The target is a lattice parameter a of 6.8358 Å for RbI (rock salt), with a tolerance of 0.0800 Å. We vary the share of I replaced by F and calculate each setting with PBEsol in SIESTA. For this question the available settings are 0, 25, 50, 75 and 100 %. Intermediate values cannot be run.

The search begins at 100 %, with a result of 5.6165 Å. Because the first run already sat at the end of the range and came out too low, every remaining setting lies on one side of it. We therefore continued with 75 % and obtained 6.3738 Å.

A linear estimate from the last two runs puts the target near 60 %. We run at 50 %, the closest setting available, and get 6.7946 Å. That is close enough to the target of 6.8358 Å, and the search stops after three runs.